For SiO2 (P6_422), I need the biaxial strain in the (11-20) plane that brings the volume per atom to 13.370 Å³, within 0.020 Å³. The runs use PBEsol in VASP 6.6.1. The available settings are -3.6, -2.4, -1.2 and 0 %, and nothing in between.

I begin with -2.4 % and get 13.534 Å³.

I need to correct a value that is too high. Given that stretching a crystal usually gives it more volume, the setting to try is -3.6 %. It yields 13.369 Å³.

This result is within the tolerance, so no further runs are needed.

Between the runs, the exact target of 13.370 Å³ would lie at about -3.59 %.